The question is at which share of Sn replaced by Pb the volume per atom of CdSn3S4 (Pm-3m) reaches 24.17 Å³, within 0.08 Å³. We answer it with PET-MAD-S 1.6 calculations in UPET. We can only run the calculation at a fixed set of settings, namely 0, 33.3, 66.7 and 100 %.

The first run, at 100 %, gives 25.31 Å³. So the opening run was at the edge of the range, and it gave too high a value. There is no room to go further out, which means every remaining candidate is on one side. We take 66.7 % next and get 24.77 Å³. If we draw a straight line through the last two runs, it reaches the target at about 30 %. The nearest setting we can use is 33.3 %, and that gives 24.21 Å³. This result is within the tolerance, which ends the search.